The aim was to find which of 8 crystals of space group Cm has an extinction coefficient at 589 nm of 0.61 to within 0.02. Candidates were calculated one after another with VASP 6.6.1 at the r2SCAN level. Earlier calculations provide the minimum direct gap for every candidate. These values are given below.

| candidate | minimum direct gap (eV) |
|---|---|
| BaSrBi2O6 | 1.25 |
| LuScC3N6 | 2.60 |
| YScC3N6 | 2.58 |
| BaSrP2O6 | 1.09 |
| BaSrSb2O6 | 2.03 |
| BaSrAs2O6 | 2.21 |
| CaNbVO6 | 2.89 |
| ScInC3N6 | 2.33 |

The choice of the next candidate was based on earlier results for crystals of space group Cm, according to which a larger minimum direct gap is mostly accompanied by a lower extinction coefficient at 589 nm.

The calculation for LuScC3N6, chosen as the first candidate, yielded 0.00. The value being below the target, the next candidate was BaSrBi2O6, which has a smaller minimum direct gap (1.25 eV). It gave 0.60. This crystal matches the target of 0.61 within the tolerance and was accordingly taken as the result of the search.